A search for a given maximum zone-centre phonon frequency without LO shift among crystals of space group I-4m2

Task: among 10 crystals of space group I-4m2, find one with a maximum zone-centre phonon frequency without LO shift of 390.38 cm⁻¹, within 8.00 cm⁻¹. Each candidate is calculated separately with PBE+D3(BJ) in CP2K 2026.2.

Known in advance is the mean atomic mass of each candidate, as listed here:

| candidate | mean atomic mass (u) |
|---|---|
| In2CuSbS2 | 79.84 |
| GeSnO4 | 42.56 |
| GaIn2Sb3 | 110.77 |
| Al3SbAs2 | 58.76 |
| Al5Sb3As2 | 65.00 |
| ZnCd2Se3 | 87.85 |
| LaAlS3 | 52.41 |
| LaAlSe3 | 80.56 |
| Hg3SeS2 | 124.14 |
| LaAlTe3 | 109.74 |

To pick the next candidate, we use a trend seen in earlier results for crystals of space group I-4m2: a higher mean atomic mass mostly comes with a lower maximum zone-centre phonon frequency without LO shift.

The first candidate is In2CuSbS2, with a maximum zone-centre phonon frequency without LO shift of 283.17 cm⁻¹. With the value below the target, Al3SbAs2 is chosen for its lower mean atomic mass of 58.76 u. It yields 369.08 cm⁻¹. A straight line through the last two results puts the target at a mean atomic mass of about 53.53 u. Among the candidates left, LaAlS3 comes nearest (52.41 u), and it gives 416.11 cm⁻¹. Here the search comes to an end without finding a suitable crystal. Based on the results and on the rule used to choose candidates, a mean atomic mass between 52.41 u and 58.76 u would be needed, but none of the untried candidates has one. For reference, the closest result was for Al3SbAs2, at 369.08 cm⁻¹.